**A wanted density of states near the Fermi level among crystals that contain platinum**

One candidate at a time, PBEsol calculations in ABINIT 10.8.3 give the density of states near the Fermi level of 10 crystals that contain platinum until one reaches 0.290 states/eV per atom, within 0.040 states/eV per atom. All crystals were relaxed with PBE first. Candidates with their known mean atomic mass:

| candidate | mean atomic mass (u) |
|---|---|
| CoPtB2 (I-4m2) | 68.9 |
| CoPtSi4 (P4/mmm) | 61.1 |
| PtMo3 (Pm-3n) | 120.7 |
| CaPt2 (cubic Laves) | 143.4 |
| PtSi (Pnma) | 111.6 |
| CoPtO2 (R-3m) | 71.5 |
| V3Pt (Pm-3n) | 87.0 |
| TaNbPtRu5 (Pmm2) | 121.8 |
| HfCo2PtSi4 (Pm) | 75.5 |
| Ti3Pt (Pm-3n) | 84.7 |

Among crystals that contain platinum, those with a higher mean atomic mass mostly have a higher density of states near the Fermi level, according to earlier results. The choice follows that.

The first candidate is TaNbPtRu5. Its density of states near the Fermi level comes out as 0.962 states/eV per atom. Above target, so Ti3Pt is chosen for its lower mean atomic mass of 84.7 u. It yields 1.243 states/eV per atom. The rule of thumb fails for Ti3Pt, whose result drifted from the target. More than mean atomic mass is at work. To bring the value down, the next candidate has a lower mean atomic mass: CoPtSi4 (61.1 u). It returns 0.216 states/eV per atom. The last two points suggest, on a straight line, a mean atomic mass of about 62.8 u. With 68.9 u, CoPtB2 is the closest remaining choice, giving 0.273 states/eV per atom. The search ends with CoPtB2, at 0.273 states/eV per atom, after four runs.